At which pressure does ScCu2 (I4/mmm) have a density of 6.44 g/cm³? We accept a deviation of 0.03 g/cm³. The calculations use PET-OMat-S in UPET 0.3.1. The available settings are 0, 2.5, 5 and 10 GPa. No other values can be used.

We start at 5 GPa. The result is 6.58 g/cm³.

So far the result is too high. We use a known fact here: pressure raises the density. This points to 2.5 GPa, which gives 6.44 g/cm³. That meets the target of 6.44 g/cm³. No more runs are needed.